Target: a mean nearest-neighbour distance of 2.655 Å for Zr3Ta3Ga4 (Amm2), with a tolerance of 0.001 Å. The setting to vary is the biaxial strain in the (001) plane, and the calculations use PET-OMat-S in UPET 0.3.1. We can only run the calculations at -1.6, -0.8, 0, +0.8 and +1.6 %.

We start at 0 % and get 2.649 Å. The value so far is too low. Since stretching a crystal usually moves its atoms apart, we move to +1.6 %, which gives 2.662 Å. The linear estimate from the last two runs puts the target near +0.74 %. We run at +0.8 %, the closest setting available, and get 2.656 Å. The value lies within the tolerance of the target, so no further runs are needed.

The runs described above are summarized below in the order they were performed.

| strain (%) | mean nearest-neighbour distance (Å) |
|---|---|
| 0 | 2.649 |
| 1.6 | 2.662 |
| 0.8 | 2.656 |